Target: a uniaxial stress of 12.93 GPa for ZrHf2NbN4 (Cmmm), within 1.00 GPa. The setting to vary is the strain along [010] under uniaxial stress. All runs use PBEsol in Quantum ESPRESSO 7.5. Only -2.4, -1.2, +1.2 and +2.4 % can be used. Other settings are not available for runs.

A first calculation at −1.2 % gives −7.83 GPa.

So far the result is too low. Since more stretching needs more tensile stress, the search moves to +2.4 %. That run gives 12.77 GPa. That is close enough to 12.93 GPa. No further runs are needed.